Target pressure of ZnSnAs2 (chalcopyrite) and the corresponding isotropic strain

The question is at which isotropic strain the pressure of ZnSnAs2 (chalcopyrite) comes to -4.3 GPa, within 0.2 GPa. It was answered by calculations with PBEsol using the unnamed plane-wave code. No settings other than +0.75, +1.5, +2.25 and +3 % can be used in the calculations.

A first run was made at +0.75 % and gave -1.3 GPa.

Because compressing the lattice raises the pressure, a value that is too high indicates on which side the next setting should lie. Accordingly, +1.5 % was tried, with a result of -2.5 GPa.

Since the last step approached the target without reaching it, the setting was moved further, to +3 %, yielding -4.4 GPa.

With this, the target was reached to within the tolerance after three runs in total.

Between the runs, exactly -4.3 GPa is reached by interpolation at about +2.921 %.